Matching a target mean nearest-neighbour distance in HfNbN2 (P-6m2) by varying the thickness of a film with (11-20) faces

The target is a mean nearest-neighbour distance of 2.0976 Å for HfNbN2 (P-6m2), to within 0.0050 Å. Runs with PBE in VASP 6.6.1 at different values of the thickness of a film with (11-20) faces are used to locate it. We were able to run the calculations at 4.6, 6.1, 7.6 and 9.1 Å, and at no other settings.

At 9.1 Å, the starting point, the result is 2.1445 Å.

The starting setting was at one end of the range, and the value it produced is too high. This leaves only settings on one side to try. We therefore continue with 6.1 Å, which yields 2.0993 Å. This lies within the tolerance, which completes the search.